The task here is to find, among 11 crystals that contain sulfur, a crystal whose formation energy is −0.29 eV/atom within 0.03 eV/atom. Each candidate is calculated in turn with MACE-MPA-0+D3(BJ) in MACE. The table below lists the volume per atom of each candidate, as known from earlier calculations.

| candidate | structure | volume per atom (Å³) |
|---|---|---|
| SnSeS | P3m1 | 23.99 |
| Mo4Se7S | R3m | 19.81 |
| SiGe3S8 | I-42m | 21.68 |
| ZrTi3S8 | Cmmm | 19.75 |
| BiSbTe2S | C2/m | 30.14 |
| Mg2ZnTe2S | P3m1 | 28.52 |
| SnS2 | Pbcn | 21.97 |
| Sn2Se3S | Pm | 24.80 |
| ZrHfTiSiS8 | I-4 | 18.74 |
| ZrSn2S6 | C2/m | 22.15 |
| HfTiSn2S8 | C2/m | 21.89 |

The search is guided by a trend seen in earlier results for crystals that contain sulfur, namely that those with a larger volume per atom mostly also have a higher formation energy.

The first candidate is Mo4Se7S. Its formation energy is −0.74 eV/atom. Too low. Following the rule of thumb, we move to a larger volume per atom and calculate SnSeS (23.99 Å³), which gives −0.47 eV/atom. To raise the value, the next candidate is Sn2Se3S, with a larger volume per atom, namely 24.80 Å³. Its result is −0.44 eV/atom. Drawing a straight line through the last two results, we expect the target near a volume per atom of 28.85 Å³. The closest remaining candidate is Mg2ZnTe2S (28.52 Å³), which yields −0.72 eV/atom. Contrary to the rule of thumb, Mg2ZnTe2S takes us further from the target. The volume per atom evidently does not decide the matter alone, and we continue. To raise the value, the next candidate is BiSbTe2S, with a larger volume per atom, namely 30.14 Å³. Its result is −0.28 eV/atom. This is close enough to the target of −0.29 eV/atom, so this is the crystal we set out to find.